# On the biaxial strain in the (001) plane required for a given density of BaSrHf2O6 (Fm-3m)

The question considered here is which biaxial strain in the (001) plane gives BaSrHf2O6 (Fm-3m) a density of 8.24 g/cm³, to within 0.02 g/cm³. It is answered with r2SCAN calculations carried out in VASP. The set of settings at which calculations were possible is limited to -3.6, -2.4, -1.2 and 0 %.

The first calculation, at 0 %, gives 7.96 g/cm³.

The value obtained so far is too low. Since stretching a crystal usually lowers its density, the next run uses -2.4 %, which gives 8.25 g/cm³. This lies within the tolerance around the target of 8.24 g/cm³, and the search ends after two runs.